Runs with PBE in the unnamed code were used to locate the strain along [100] under uniaxial stress at which the density of Ta2O5 (Cmmm) equals 7.331 g/cm³ to within 0.009 g/cm³. We can run the calculations at -3, -1.5, 0, +1.5 and +3 % and at no other setting.

Starting at 0 %, the result is 7.434 g/cm³. So far the value is too high. The next setting follows from the fact that stretching a crystal usually lowers its density, which points to +1.5 %. Its result is 7.386 g/cm³. Linearly, the last two runs point to about +3.2 %. The nearest setting is +3 %, and the calculation there gives 7.335 g/cm³. This is close enough to 7.331 g/cm³, and the search ends after three runs.

All runs mentioned so far are collected below in the order they were run.

| strain (%) | density (g/cm³) |
|---|---|
| 0 | 7.434 |
| 1.5 | 7.386 |
| 3 | 7.335 |